# Which shear strain between [100] and [001] gives Si3C (P-4m2) the mean nearest-neighbour distance we want

Here's the question. At what shear strain between [100] and [001] does the mean nearest-neighbour distance of Si3C (P-4m2) reach 2.024 Å, within 0.001 Å? We answer it with PET-MAD-S 1.6 calculations in UPET 0.3.1. Runs are possible at 0, +2.25, +4.5 and +6.75 %. That's the full list.

At 0 %, the result is 2.045 Å. That's our starting point.

The first run used the extreme setting. Its value came out too high. That leaves one direction. We try +2.25 % and get 2.038 Å.

The straight line through the last two results reaches the target near +6.7 %. So next is +6.75 %, the closest we have. That gives 2.024 Å.

That is within the tolerance. We stop here.